# Searching crystals that contain gallium for a target band gap

Question: which of 10 crystals that contain gallium reaches a band gap of 0.911 eV, within 0.060 eV? Candidates are taken one by one and calculated with PBEsol in GPAW. These values rest on structures relaxed earlier with r2SCAN. Below, the candidates are listed with their known mean atomic masses.

| candidate | mean atomic mass (u) |
|---|---|
| Ga3In3Sb5As (Cm) | 103 |
| AlGa2In2P5 (C222) | 55 |
| Zn2GaAgSe4 (I-42m) | 78 |
| GaPt (P2_13) | 132 |
| Al5GaSb4As2 (Pm) | 70 |
| GaInP2 (Pmn2_1) | 62 |
| AlGa3P4 (P-43m) | 45 |
| GaAlN2 (P-4m2) | 31 |
| Al5Ga3As8 (Cm) | 59 |
| CaGaPt (Pnma) | 102 |

Earlier results for crystals that contain gallium show that those with a higher mean atomic mass mostly have a smaller band gap. This guides the choice of the next candidate.

For GaAlN2, the first candidate, the result is 2.882 eV. Above the target. Next is CaGaPt, with a mean atomic mass of 102 u, which is higher. The calculation gives 0.000 eV. A straight line through the last two results puts the target at a mean atomic mass of about 80 u. Of the crystals left, Zn2GaAgSe4 comes nearest, at 78 u, and gives 0.663 eV. The linear estimate from the last two results is a mean atomic mass of about 69 u. The closest remaining candidate is Al5GaSb4As2 (70 u). It gives 0.903 eV. The result is within the tolerance. This is the crystal we were searching for.